Which biaxial strain in the (0001) plane brings the volume per atom of B2PN (R3m) to 8.531 Å³, within 0.030 Å³? Calculations with PET-MAD-S 1.6, done in UPET, settle this. The choice of setting is limited to -2, -1, 0, +1 and +2 %.

Run 1 is at 0 %. It gives 8.833 Å³. The value is too high. We know that stretching a crystal usually gives it more volume. So we move to −1 %. The result is 8.680 Å³. The last two runs define a straight line. It meets the target near −2.0 %. The closest setting is −2 %, which gives 8.534 Å³. The result is close enough to the target. No further run is needed.